I now ask what thickness of a hydrogen-capped film with (110) faces brings the ionisation energy of SiGe (zinc blende) to 4.701 eV, allowing a tolerance of 0.030 eV. To find out, I carried out a series of r2SCAN calculations in GPAW 26.7.0. Calculations are available only at the following settings: 3.9, 5.9, 7.9 and 9.8 Å.

The run at 9.8 Å, with which I began, gives 4.646 eV.

I began at one end of the range of settings, and the result there was too low. All remaining candidates lie on the opposite side, so the second run uses 7.9 Å. It gives 4.715 eV.

This lies within the tolerance of the target, so I end the search here, after two runs.